Using PBE in ABINIT 10.8.3, we searched for the biaxial strain in the (0001) plane at which YMoSe3 (P3m1) has a net spin moment per atom of 0.249 μB, within 0.007 μB. The crystal structures had been relaxed beforehand with PBE+D3(BJ). Only 0, +1.2, +2.4 and +3.6 % are available as settings for the runs.

We started at +1.2 %. This gives 0.293 μB. This is too high. To find the direction, we made a second run at +2.4 %, which gives 0.364 μB.

A straight line through the last two runs reaches the target at about +0.5 %. The nearest available setting is 0 %, which gives 0.249 μB. The result is close enough to 0.249 μB, so no further runs were needed.